At which thickness of a film with (100) faces does the surface energy of Co2SeC (Pmn2_1) reach 0.593 J/m², within 0.040 J/m²? We answer this with PBE calculations in Quantum ESPRESSO 7.5. For this question, the workflow performs runs at 4.2, 5.6, 7 and 8.3 Å and at no intermediate setting.

We start at 4.2 Å and obtain 1.132 J/m². Because the first run already sits at an extreme setting and its value is too high, the search can only move in one direction. The next run takes 5.6 Å and yields 0.802 J/m². The last step moved in the right direction but not far enough, so the next run goes further, to 7 Å. It gives 0.596 J/m². This lies within the tolerance of the target, so the search ends here.